Sought: the pressure at which the minimum direct gap of Al2O3 (R-3c) reaches 7.092 eV, within 0.010 eV. This is answered by calculations with rSCAN in GPAW. Structures were relaxed beforehand with PBEsol, not with the method used here. The available settings are limited to 0, 1.5, 3 and 6 GPa.

First, 0 GPa is tried, giving 7.011 eV.

An extreme setting was used first and produced a result below the target. Only one side of the range is left to search. 3 GPa gave 7.163 eV.

A straight line through the two latest results meets the target at about 1.6 GPa. The setting 1.5 GPa is taken as nearest and gives 7.088 eV.

This is within the tolerance of the target, and the search ends.